Which of these 12 crystals of space group P2 has a volume per atom of 14.48 Å³, within 0.60 Å³? We calculate the volume per atom one candidate at a time, using PET-OMat-S in UPET.

Candidates and their known mean atomic mass:

| candidate | mean atomic mass (u) |
|---|---|
| TiV2WO8 | 38.47 |
| ZrHf2MoO8 | 56.01 |
| TaNbMoSi6 | 59.81 |
| HfTiNbMoO8 | 45.27 |
| ZnAgAuGeTe4 | 119.16 |
| ZrWSn2Se4S4 | 79.72 |
| Zn6TeSe3S2 | 68.41 |
| Cd6TeSe3S2 | 91.92 |
| Zr2TiMoSi8 | 45.91 |
| Na6WSiO8 | 29.87 |
| GeSn3O8 | 46.40 |
| Ti4TaSiGe6 | 69.69 |

In earlier results for crystals of space group P2, mean atomic mass and volume per atom mostly rise together. A higher mean atomic mass points to a larger volume per atom. The next candidate is picked on that basis. We start with HfTiNbMoO8. Result: 13.47 Å³. Too low. Next is a crystal with a higher mean atomic mass: GeSn3O8, at 46.40 u. It gives 11.64 Å³. The run on GeSn3O8 did not follow the mean atomic mass trend. The result moved away from the target. The search goes on. Since the result falls short of the target, I choose TaNbMoSi6, with a higher mean atomic mass of 59.81 u. It yields 14.32 Å³. This is the crystal in question, and the search is done.